The goal is a mean nearest-neighbour distance of 1.963 Å for BaAl2SnO6 (P4/mmm), within 0.002 Å, by adjusting the pressure. The runs below were done with PBEsol in VASP. Only the following settings can be run: 0, 4, 8, 12 and 16 GPa.

The first calculation is at 0 GPa and yields 2.009 Å. So far the result is too high, and because pressure usually brings the atoms closer together, the search moves to 8 GPa. That run gives 1.983 Å.

Fitting a straight line to the last two runs gives roughly 14.2 GPa. Taking the nearest available setting, 16 GPa, the result is 1.962 Å. That is within tolerance of the target, so the search stops here.

Below is a summary of the runs discussed so far, listed in the order they were done.

```
pressure (GPa)	mean nearest-neighbour distance (Å)
0	2.009
8	1.983
16	1.962
```